Biaxial strain in the (10-10) plane as a means to set the density of CdHgS2 (R3m)

The aim here is to find the biaxial strain in the (10-10) plane that gives CdHgS2 (R3m) a density of 6.21 g/cm³, within 0.01 g/cm³. All runs use Stillinger-Weber, in LAMMPS. The calculations cover only the settings -0.75, 0, +0.75 and +1.5 %.

Starting at 0 %, the value is 6.27 g/cm³. The next run uses +0.75 % and gives 6.21 g/cm³. This choice follows from the last result, which was too high, and from the fact that stretching a crystal usually lowers its density. This is within the tolerance. The search ends here.